## A search for a target mean nearest-neighbour distance of ScAlGaInO6 (Cm) by adjusting the pressure

For ScAlGaInO6 (Cm), the pressure is varied until the mean nearest-neighbour distance reaches 1.885 Å within 0.001 Å, with each run calculated by PET-MAD-S 1.6 in UPET. At settings other than 0, 2.5, 5 and 7.5 GPa, no runs could be done.

The search begins at 0 GPa, and the result there is 1.891 Å. Up to this point the value was too high. It is known that pressure usually brings the atoms closer together, so the search moved to 5 GPa and obtained 1.878 Å. A linear estimate from the last two runs puts the target at about 2.3 GPa, so the next run is at 2.5 GPa, the nearest setting available. It gives 1.884 Å. The result lies close enough to 1.885 Å to count as a match, and the search stopped here.

For reference, the runs above are listed in the table below in the order they were performed.

```
pressure (GPa)	mean nearest-neighbour distance (Å)
0	1.891
5	1.878
2.5	1.884
```